I want to know at what strain along [110] under uniaxial stress the uniaxial stress of CdHgS2 (P-4m2) comes to -1.4 GPa, within 0.1 GPa, and I determine this from Stillinger-Weber calculations run in LAMMPS. Runs are available only at -2, -1, +1 and +2 %.

The first run, at +1 %, gives 0.7 GPa. It is known that more stretching needs more tensile stress. The value I have is too high, so I stepped to -1 % on the appropriate side and obtained -0.7 GPa. A straight line through the last two runs reaches the target at about -2.0 %. The nearest available setting is -2 %, which gives -1.4 GPa. This value is acceptable, and I stopped the search.